### Locating the isotropic strain at which KTaO3 (cubic perovskite) attains a target volume per atom

Using the unnamed code at the r2SCAN level, we search for the isotropic strain at which KTaO3 (cubic perovskite) attains a volume per atom of 12.19 Å³, to within 0.10 Å³. Runs are available exclusively at -1.22, 0, +1.29 and +5.4 %, and no intermediate settings were examined.

The first calculation, at 0 %, gives 12.70 Å³. The result to date is too high. It is established that a stretched lattice has more volume per atom, so the search continues with −1.22 %, for which a value of 12.25 Å³ is obtained. As this matches 12.19 Å³ within the tolerance, the procedure is complete after two runs.